# Which of the crystals of space group Cm reaches a given formation energy

Using PW91 in VASP 6.6.1, we work through 9 crystals of space group Cm, one at a time, in search of a formation energy of 0.091 eV/atom within 0.020 eV/atom. The table below collects the volume per atom of every candidate from earlier calculations.

| candidate | volume per atom (Å³) |
|---|---|
| Si3GeSn2 | 25.911 |
| Si3Ge3Pb2 | 26.680 |
| In2AsP | 27.975 |
| Al2AsP | 22.125 |
| Si5GeSn2 | 24.302 |
| Hf2Ti2ZnAu | 18.466 |
| Si3Ge3Sn2 | 25.312 |
| SiSn | 27.934 |
| SiGe | 22.126 |

Earlier results for crystals of space group Cm show that those with a larger volume per atom mostly have a higher formation energy. This guides the choice of candidates. The search starts at Si3GeSn2, whose formation energy is 0.114 eV/atom. To bring the result down, we take a crystal with a smaller volume per atom, namely Si3Ge3Sn2 at 25.312 Å³. Its result is 0.080 eV/atom. This crystal is the one the search looks for, so it ends here.